The task is to find, among 12 crystals that contain antimony, a crystal with a band gap of 0.56 eV, give or take 0.07 eV. Calculations with rev-vdW-DF2, carried out in CP2K 2026.2, are made for one candidate after another. The structures used here were not relaxed with the same method but had been relaxed beforehand with PBEsol. Each candidate's mean atomic mass, known beforehand, appears in the table that follows.

| candidate | mean atomic mass (u) |
|---|---|
| Ta2NbSbO10 (Pm) | 52.61 |
| Ge2Sb2Te4Se (Cm) | 108.68 |
| ZnSb2O6 (P4_2/mnm) | 44.99 |
| ScPtSb (half-Heusler) | 120.60 |
| K4Mg4Sb3P (I4mm) | 54.16 |
| Bi2Sb (C2/m) | 179.91 |
| KMgSb (P4/nmm) | 61.72 |
| La4SbAs3 (Pm-3m) | 112.77 |
| PdSb2 (Pa-3) | 116.65 |
| La4Sb3As (Pm-3m) | 124.48 |
| K2Al2Sb2O7 (P-3m1) | 37.51 |
| YScPt2Sb2 (P-4m2) | 127.92 |

For crystals that contain antimony, earlier results suggest that the mean atomic mass and the band gap tend to move in opposite directions: a higher mean atomic mass mostly comes with a smaller band gap. This guides the choice of candidates.

For the first candidate, Ta2NbSbO10, the band gap is found to be 1.78 eV. Since the value lies above the target, we turn to a crystal with a higher mean atomic mass, namely Ge2Sb2Te4Se with 108.68 u, and obtain 0.00 eV. Being below the target, the result points toward a lower mean atomic mass, so we calculate KMgSb (61.72 u) and find 1.14 eV. At this point the search comes to an end without finding the crystal it was after. Both the guiding rule and the earlier results indicate a mean atomic mass between 61.72 u and 108.68 u, but among the candidates not yet tried there is none whose mean atomic mass lies between these bounds. The closest of the computed values was that of Ge2Sb2Te4Se, namely 0.00 eV.